Using PBEsol in GPAW, we look for the biaxial strain in the (010) plane that brings the minimum direct gap of SiGe5N8 (Pm) to 2.96 eV, within 0.02 eV. Calculations are available at -3, -2, -1 and 0 % and at no other settings.

The search begins with a run at 0 %, which gives 2.55 eV. The first run used a setting at one end of the range, and its value came out too low. Only settings on one side remain, so the next run uses -2 %. It gives 2.90 eV.

The direction is right and the step too small. The next run, at -3 %, gives 3.00 eV. Since -3 % and -2 % are neighbours and their results bracket 2.96 eV without either being close enough, no setting satisfies the tolerance. We report -3 % as the closest, with 3.00 eV, and note that linear interpolation gives about -2.6 % for the target.